We are looking for a crystal among 11 crystals that contain silicon whose effective electron mass is 0.38 mₑ, give or take 0.01 mₑ. Each candidate is calculated separately with rSCAN in GPAW. The crystal structures had been relaxed with PBEsol before these calculations. From earlier calculations we already know the band gap of every candidate. The values are collected here:

| candidate | structure | band gap (eV) |
|---|---|---|
| HfSi2SnO8 | I-4m2 | 3.6 |
| Si5CN8 | F-43m | 2.3 |
| TiSiC2 | P6_3mc | 1.2 |
| Mg4Si2GeSnO12 | P1 | 3.5 |
| SiO2 | P3_221 | 6.5 |
| VCoSi | half-Heusler | 0.8 |
| Si2GeO6 | C2 | 5.4 |
| TiSiO4 | Cmmm | 1.5 |
| Si3PbC4 | P3m1 | 0.8 |
| NaLiSi4N6 | Cm | 5.2 |
| ZrSiC2 | R3m | 1.2 |

For crystals that contain silicon, earlier results suggest that the band gap and the effective electron mass rise together: a larger band gap mostly means a larger effective electron mass. The choice of candidate follows this rule.

1. We start with Si2GeO6, which gives 0.52 mₑ.
2. The value is above the target, so we go to a smaller band gap. Mg4Si2GeSnO12, with 3.5 eV, gives 0.50 mₑ.
3. We are above the target. The next crystal, TiSiO4, has a smaller band gap (1.5 eV) and gives 0.91 mₑ.
4. The result for TiSiO4 breaks the rule of thumb, a reminder that the band gap is not the only factor. The search continues. To bring the result down, we choose VCoSi, whose band gap of 0.8 eV is smaller. Its result is 0.38 mₑ.

This is the one we were looking for, found after four runs.